The task is to tune the share of In replaced by Al for In2CO (P3m1) until its lattice parameter c is 5.6865 Å, give or take 0.0400 Å. Each run is a SevenNet-0 calculation in SevenNet. Runs are possible only at 0, 25, 50, 75 and 100 %.

Starting at 50 % gives 5.5751 Å. This is too low. One run does not show which way to go. So a second run is made at 75 %. It gives 5.3615 Å. The value moved away from the target. So we go the other way, to 25 %. This gives 5.6657 Å. This meets the target of 5.6865 Å. The search took three runs.